## Finding the right strain along [001] under uniaxial stress for a chosen band gap in SiO2 (P4_2/mnm)

At which strain along [001] under uniaxial stress does the band gap of SiO2 (P4_2/mnm) reach 6.370 eV, give or take 0.020 eV? Calculations with r2SCAN+D4 in the unnamed plane-wave code can answer that. The choice is limited to the settings that can actually be calculated, namely -1, 0, +1 and +2 %.

At 0 %, the first calculation comes out at 6.641 eV. That is too high, and a single run does not show which way to go, so the next run is at -1 %. It gives 6.780 eV. On a straight line through the last two points, the target sits at about +1.9 %. The closest setting available is +2 %, with a result of 6.360 eV. This meets the target of 6.370 eV within the tolerance, so no further runs are needed. In all, the search took three runs.

All of the runs mentioned so far are collected below, in the order they were done.

```
strain (%)	band gap (eV)
0	6.641
-1	6.780
2	6.360
```